Among 11 crystals of three elements, one with a minimum direct gap of 1.954 eV, within 0.200 eV, is sought. Each candidate gets its own G0W0@PBE calculation in VASP 6.6.1. Relaxation was done separately, with PBEsol, ahead of these calculations.

Candidates with their known mean atomic mass:

| candidate | structure | mean atomic mass (u) |
|---|---|---|
| NaRhO2 | R-3m | 39 |
| Al2GaN3 | I4/mmm | 28 |
| HfTiO4 | Cmmm | 48 |
| RbSnI3 | cubic perovskite | 117 |
| YInO3 | R32 | 50 |
| Hf3SnO8 | P-4m2 | 65 |
| LiAsO3 | R-3c | 26 |
| CaZnO2 | P3m1 | 34 |
| In2AuCl3 | P-3m1 | 89 |
| NaLi2H3 | P-3m1 | 7 |
| SnSiO4 | F-43m | 35 |

In crystals of three elements, mean atomic mass is a useful guide, since earlier results mostly pair a higher mean atomic mass with a smaller minimum direct gap.

1. The first candidate is Hf3SnO8. Its minimum direct gap comes out as 4.058 eV.
2. That is too high, so the next candidate should have a higher mean atomic mass: RbSnI3, with 117 u, which gives 0.755 eV.
3. A straight line through the last two results puts the target at a mean atomic mass of about 98 u. Of those left, In2AuCl3 comes nearest (89 u) and gives 2.027 eV.

That matches the target of 1.954 eV within the tolerance. Search done after three runs.